## The maximum zone-centre phonon frequency without LO shift across crystals of space group P4/mmm: a search for a set value

Which of 13 crystals of space group P4/mmm has a maximum zone-centre phonon frequency without LO shift of 835.3 cm⁻¹, within 20.0 cm⁻¹, is determined by calculating the maximum zone-centre phonon frequency without LO shift of one candidate at a time with r2SCAN in the unnamed code. Known values of the mean atomic mass are available for all candidates and are given in the following table.

| candidate | mean atomic mass (u) |
|---|---|
| ZnCdCu2O4 | 46.11 |
| YAlN2 | 35.98 |
| Sc2AlCo | 43.96 |
| ZnCdPt2 | 141.99 |
| KNaTa2S6 | 61.63 |
| PtIr | 193.65 |
| YGaN2 | 46.66 |
| Ba2ScTaO6 | 59.66 |
| Ca2TiPbO6 | 43.12 |
| Al5Co4Pt | 56.57 |
| Sr6SeCN2 | 64.47 |
| ZrHfCO | 74.43 |
| YInN2 | 57.94 |

Earlier results for crystals of space group P4/mmm show that those with a higher mean atomic mass mostly have a lower maximum zone-centre phonon frequency without LO shift. This guides the choice of candidates.

The first calculation, for Ba2ScTaO6, gives 753.9 cm⁻¹.

The result is too low. The next candidate therefore has a lower mean atomic mass: Ca2TiPbO6, at 43.12 u, which gives 825.9 cm⁻¹.

The result agrees with the target of 835.3 cm⁻¹ within the tolerance, and this crystal is therefore the one that was sought.